Sought is the biaxial strain in the (10-10) plane at which Mg3ZnO4 (R-3m) has a mean nearest-neighbour distance of 2.0736 Å, within 0.0020 Å. Calculations with rigid-ion Morse in LAMMPS are used. Results can be obtained at -2.25, -1.5, -0.75 and 0 % and at no intermediate or additional settings.

The first run, at 0 %, gives 2.1083 Å. It is known that stretching a crystal usually moves its atoms apart. With the current value too high, -0.75 % was therefore chosen next, and 2.0965 Å was obtained.

Linear estimation from the last two runs gives about -2.21 %. The run is made at -2.25 %, the closest available, with the result 2.0734 Å. Since the target is reached within the tolerance, the search is complete.